Finding the share of Cu replaced by Zn at which SrCu5 (P6/mmm) reaches a wanted lattice parameter a

At which share of Cu replaced by Zn does the lattice parameter a of SrCu5 (P6/mmm) reach 5.42 Å, within 0.01 Å? We answer this with PET-OMAD-S calculations in UPET. Runs can be performed at 0, 40, 60 and 100 %, but not at any intermediate setting.

The first calculation, at 0 %, yields 5.16 Å. Our first choice was an extreme setting, and its result was too low. All remaining candidates therefore lie on one side, and 60 % comes next, with a result of 5.33 Å. The last two runs suggest, on a straight line, a setting of about 92 %. We use 100 % and get 5.42 Å. This is within the tolerance, so the search ends here after three runs.